Crystals of the WC type: selection by formation energy

Which of 8 crystals of the WC type has a formation energy of -0.922 eV/atom within 0.020 eV/atom? Candidates calculated in turn with optB88-vdW using VASP.

Mean nearest-neighbour distance for each candidate, from earlier calculations:

| candidate | mean nearest-neighbour distance (Å) |
|---|---|
| MoP | 2.4698 |
| ZrTe | 2.9358 |
| CdS | 2.7831 |
| TiTe | 2.8048 |
| NbP | 2.5532 |
| TaP | 2.5477 |
| WP | 2.4763 |
| LuTe | 3.0568 |

For crystals of the WC type, earlier results give a trend: where the mean nearest-neighbour distance is larger, the formation energy is mostly lower. The choice of candidates follows this.

Began with NbP, which gives -1.002 eV/atom.

This is too low, so the next candidate has a smaller mean nearest-neighbour distance: WP, with 2.4763 Å. It gives -0.363 eV/atom.

From the last two results, linearly, target at mean nearest-neighbour distance ≈ 2.5436 Å. TaP comes closest with 2.5477 Å and gives -0.915 eV/atom.

Accepted as the crystal looked for. Total: three runs.